## Searching crystals that contain caesium for a target effective hole mass

We screen 14 crystals that contain caesium for an effective hole mass of 0.838 mₑ, with a tolerance of 0.040 mₑ. Each calculation uses PBEsol in GPAW 26.7.0 and treats a single candidate. Known values of the minimum direct gap, from earlier calculations, are listed for each candidate in the table.

| candidate | structure | minimum direct gap (eV) |
|---|---|---|
| CsRbYTlCl6 | F-43m | 3.81 |
| CsPbBr3 | Amm2 | 1.58 |
| Cs4PdPtC4 | P-3m1 | 1.48 |
| CsYSe2 | R-3m | 2.38 |
| CsGaTe2 | C2/c | 1.44 |
| CsTlCl3 | Fm-3m | 1.36 |
| Cs2LiScCl6 | R-3m | 3.83 |
| CsGaCl3 | Fm-3m | 1.92 |
| CsGeCl3 | R3m | 1.00 |
| Cs2YAgCl6 | Fm-3m | 4.02 |
| Cs4CuRhC4 | P-3m1 | 0.98 |
| Cs3I2Br | C2/m | 3.91 |
| Cs2ScInH6 | Fm-3m | 1.04 |
| CsGeCl3 | cubic perovskite | 0.54 |

In earlier results for crystals that contain caesium, a larger minimum direct gap usually accompanies a larger effective hole mass. Candidates are chosen with this in mind.

Our first candidate, CsGaTe2, yields 0.710 mₑ. This falls short of the target. The next candidate has a larger minimum direct gap. We choose CsGaCl3, with 1.92 eV, which yields 0.645 mₑ. CsGaCl3 does not follow the trend. Its result moves away from the target, so the minimum direct gap is not the sole guide. The search goes on. Since the value is below the target, we try CsYSe2, with a larger minimum direct gap of 2.38 eV. This gives 0.426 mₑ. The result for CsYSe2 moved away from the target, against the rule of thumb. The minimum direct gap is therefore not the only factor. The search continues. Since the value is below the target, we try CsRbYTlCl6, with a larger minimum direct gap of 3.81 eV. This gives 0.586 mₑ. The value lies below the target, so we move to a larger minimum direct gap. Cs2YAgCl6 has 4.02 eV and gives 0.842 mₑ. The target, 0.838 mₑ, is thus met by this crystal. In total the search took five runs.